Among 9 crystals that contain tellurium, we look for one whose mean nearest-neighbour distance is 3.07 Å, give or take 0.02 Å, using MACE-MPA-0+D3(BJ) in MACE to calculate one candidate after another.

We already have the mean atomic mass of each crystal, as listed here.

| candidate | mean atomic mass (u) |
|---|---|
| Sb8Te5SeS6 (Pm) | 94.2 |
| AgInTe2 (I-42d) | 119.5 |
| Bi4Sb2Te9 (C2/m) | 148.5 |
| BiSbTe2S (C2/m) | 123.6 |
| AlIn7Te2Se3S3 (P3m1) | 88.7 |
| BiTe (P-3m1) | 168.3 |
| Al6Ga2Te3Se5 (Pm) | 67.4 |
| Bi2Sb6Te6SeS5 (Pm) | 107.7 |
| Zn4Te3S (P-43m) | 84.5 |

Within crystals that contain tellurium, earlier results link a higher mean atomic mass to a larger mean nearest-neighbour distance in most cases. That link steers the choice. The search starts with Bi2Sb6Te6SeS5, whose mean nearest-neighbour distance turns out to be 2.88 Å. Since the result is too low, the search turns to BiSbTe2S, whose mean atomic mass is higher at 123.6 u. Its result is 2.96 Å. A straight-line estimate from the last two runs calls for a mean atomic mass of around 145.5 u. Next comes Bi4Sb2Te9, the nearest remaining candidate at 148.5 u, which gives 3.06 Å. That is close enough to the target to end the search, after three runs, with this crystal.